Searching crystals of the CsCl type for a given heat capacity at 300 K

We want to find, among 12 crystals of the CsCl type, a crystal with a heat capacity at 300 K of 24.6 J/(K·mol of atoms), allowing 0.1 J/(K·mol of atoms) either way. The heat capacity at 300 K is calculated one candidate after another with PBEsol in Quantum ESPRESSO 7.5.

For each candidate, the volume per atom has been calculated before, and we gather these values in the table below.

```
candidate  volume per atom (Å³)
AlRh                      13.14
NbW                       16.44
GaIr                      13.74
YMg                       26.50
CaPd                      20.78
BaSr                      54.92
ScZn                      17.88
TiOs                      14.34
InRh                      16.16
VMo                       13.96
LaZn                      25.10
SrTl                      32.34
```

To guide the choice, we use what earlier results for crystals of the CsCl type show, namely that a larger volume per atom usually comes with a higher heat capacity at 300 K. First we calculate BaSr and obtain a heat capacity at 300 K of 26.2 J/(K·mol of atoms). The value lies above the target, so the next candidate should have a smaller volume per atom. We take SrTl, with 32.34 Å³, and obtain 25.7 J/(K·mol of atoms). This is too high, so we turn to a crystal with a smaller volume per atom: CaPd, whose volume per atom is 20.78 Å³. It gives 25.0 J/(K·mol of atoms). Joining the last two results by a straight line, we expect the target near a volume per atom of 14.17 Å³. The closest remaining candidate is TiOs, at 14.34 Å³, which yields 23.0 J/(K·mol of atoms). A linear estimate from the last two points places the target at a volume per atom of roughly 19.49 Å³. We therefore take ScZn (17.88 Å³), the nearest of those left, and obtain 24.6 J/(K·mol of atoms). This crystal is therefore the one we were looking for.